## Searching among crystals of space group I-42d for a given maximum zone-centre phonon frequency without LO shift

This section seeks, among 14 crystals of space group I-42d, a crystal whose maximum zone-centre phonon frequency without LO shift equals 325.51 cm⁻¹ to within 30.00 cm⁻¹, with each candidate calculated in turn using PBEsol as implemented in Quantum ESPRESSO. The search can draw on the mean atomic mass, known for every candidate and set out in the table below.

```
candidate  mean atomic mass (u)
SiO2                         20
LiGaTe2                      83
LiAlS2                       25
SiTe2                        94
LiBO2                        12
YGaN2                        47
InAlSb2                      96
SiSe2                        62
B2PN                         17
CdGeP2                       62
AgBO2                        38
TlAgSe2                     118
MgSnN2                       43
SiS2                         31
```

Previous results for crystals of space group I-42d suggest an opposing trend: where the mean atomic mass is higher, the maximum zone-centre phonon frequency without LO shift is mostly lower, and the search draws on this. The first crystal calculated is SiS2, which gives 541.46 cm⁻¹. The result lies above the target, so the next candidate should have a higher mean atomic mass. This is SiSe2, whose mean atomic mass is 62 u, and it yields 443.76 cm⁻¹. Drawing a straight line through the two most recent results places the target near a mean atomic mass of 100 u, so InAlSb2, the closest of those left at 96 u, is calculated next and yields 311.20 cm⁻¹. With this result, the crystal in question is identified as the one that was sought, after three runs in total.